Candidates: 8 crystals of space group Fm-3m that contain oxygen. The minimum direct gap of each is calculated in turn with PBE in ABINIT 10.8.3 until one reaches 1.9 eV within 0.1 eV.

Volume per atom for each candidate, from earlier calculations:

```
candidate	volume per atom (Å³)
Ca6TiO8	14.2
Sr2YSbO6	14.7
ScTaPb2O6	13.7
BaCaTi2O6	12.4
Mg2HfTiO6	12.3
BaCaHf2O6	14.3
Ba2ZrSnO6	14.9
HfSnPb2O6	14.1
```

Among crystals of space group Fm-3m that contain oxygen, volume per atom and minimum direct gap mostly rise together in earlier results: a larger volume per atom goes with a larger minimum direct gap. The search uses this.

The first candidate is Ca6TiO8, with a minimum direct gap of 3.5 eV. Since the value exceeds the target, BaCaTi2O6 is chosen next for its smaller volume per atom of 12.4 Å³. Result: 1.8 eV. This is the crystal sought, and the search ends.